Target: electronic permittivity of AlCuS2 (P6_3/mmc) equal to 6.275 (tolerance 0.006). Varied: strain along [11-20] under uniaxial stress. Method: r2SCAN+D3(BJ)-ATM, the unnamed code. Runs exist for -1.2, 0, +1.2 and +2.4 % only. Other settings are not covered.

The search starts at 0 %, which gives 6.315. Above target, direction unknown. Next run at +2.4 %: 6.240.

Fitting a straight line to the last two results puts the target near +1.3 %. The run at +1.2 %, the closest available setting, gives 6.275. The result matches 6.275 within the tolerance. The search ends after three runs.

The following table lists every run described above, in order of execution.

```
strain (%)  electronic relative permittivity
0                                      6.315
2.4                                    6.240
1.2                                    6.275
```